## A search among crystals with the spinel structure for a given transverse speed of sound

The target is a transverse speed of sound of 2.886 km/s, within 0.080 km/s. There are 13 crystals with the spinel structure to choose from. Each is calculated in turn with PET-OMat-S in UPET 0.3.1.

For each candidate, the known mean atomic mass is shown in the table.

| candidate | mean atomic mass (u) |
|---|---|
| ZnAl2O4 | 26.19 |
| Cr2CdS4 | 49.23 |
| Ni2AgTe4 | 105.09 |
| ZnCr2Te4 | 97.11 |
| ZnIn2S4 | 60.47 |
| Cr2NiSe4 | 68.37 |
| ZnCo2Te4 | 99.09 |
| Al2CdS4 | 42.09 |
| TiNi2O4 | 32.75 |
| AlCd2O4 | 45.11 |
| In2NiS4 | 59.51 |
| Ga2FeO4 | 37.04 |
| Cr2CdSe4 | 76.04 |

Among crystals with the spinel structure, a higher mean atomic mass mostly goes with a lower transverse speed of sound. This follows from earlier results and guides the search. Ga2FeO4 is the first candidate. It gives 3.404 km/s. This is too high, so the next candidate has a higher mean atomic mass: Cr2CdS4, with 49.23 u. It gives 2.406 km/s. By a linear estimate, the target needs a mean atomic mass of about 43.37 u. Among the remaining crystals, Al2CdS4 is closest at 42.09 u. Its result is 2.885 km/s. The value fits the target within the tolerance. The search ends after three runs.